# Selecting among crystals that contain selenium by their formation energy

The aim is to find, among 11 crystals that contain selenium, a crystal whose formation energy is −1.255 eV/atom to within 0.040 eV/atom. Candidates were calculated one after another using PBE in the unnamed plane-wave code. The table below lists the mean atomic mass of each candidate, which is already known.

| candidate | structure | mean atomic mass (u) |
|---|---|---|
| CaMnSe2 | I4_1/amd | 63.2 |
| Zn3Cd2PbSe6 | Cm | 91.8 |
| Zn4Cd4SeS7 | P3m1 | 63.4 |
| PtSnSe2S2 | Imm2 | 89.3 |
| CdAu2GeSe4 | I-42m | 111.9 |
| MgSe | wurtzite | 51.6 |
| AlCuSiSe4 | I-4 | 62.1 |
| Zr2HfTiSe8 | P-4m2 | 86.7 |
| MnHgSe2 | R3m | 103.4 |
| Sc4SeS2O3 | C2 | 37.1 |
| Zn7HgSe2S6 | Cm | 63.0 |

Within crystals that contain selenium, the mean atomic mass and the formation energy have mostly risen together in earlier results, those with a higher mean atomic mass having a higher formation energy. The next candidate is chosen accordingly. For Zn7HgSe2S6, the first candidate, the calculated formation energy is −0.693 eV/atom. As the result exceeds the target, the search moves to a lower mean atomic mass. The next candidate, Sc4SeS2O3 (37.1 u), yields −2.441 eV/atom. Linear estimate from the last two points: target at a mean atomic mass of about 54.7 u. Closest remaining candidate: MgSe, at 51.6 u. Result: −1.260 eV/atom. This crystal meets the target within the tolerance and is the one sought.